### Screening crystals of four elements for a target band gap

Target: a band gap of 1.3 eV, within 0.1 eV. Candidates: 9 crystals of four elements. Method: PBE+D3(BJ) in GPAW, one candidate per run. The structures come from an earlier relaxation with PBEsol.

For each candidate, the known mean atomic mass is given below.

```
candidate,mean atomic mass (u)
Al3GaSb2As2 (Pmm2),68.0
MgZnCd2S4 (Cm),55.3
Ga2In2Sb3P (Amm2),95.7
LiGa2CuS4 (I-42m),42.3
Al2Ga2BiSb3 (Pmm2),96.0
Na2SnPbI6 (P4/mmm),113.3
LiCu4Bi2P (P4/mmm),88.8
AlGaCu2S4 (I-4),44.0
ZnCdTeSe (P3m1),96.1
```

Among crystals of four elements, those with a higher mean atomic mass mostly have a smaller band gap, according to earlier results. The search uses this trend. For ZnCdTeSe, the first candidate, the band gap is 0.0 eV. Below the target, the search moves to a lower mean atomic mass and takes AlGaCu2S4 (44.0 u). This gives 1.3 eV. The result is close enough to 1.3 eV, so this is the crystal looked for.